At what pressure does the lattice parameter a of Mg2Si (antifluorite) come to 6.234 Å, to within 0.007 Å? I looked for it with LDA, run in GPAW. Any run would have to use one of 0, 1, 2 and 3 GPa.

Starting at 1 GPa, I got 6.222 Å. Right now the value is too low. Since pressure usually shortens the lattice parameters, I moved to 0 GPa. The value there is 6.256 Å. I ran out of settings to try. The target of 6.234 Å is bracketed by 0 GPa and 1 GPa, which sit next to each other. Neither result is close enough. The best available is 1 GPa, at 6.222 Å. Drawing a straight line between the two results, the target would fall at about 0.6 GPa.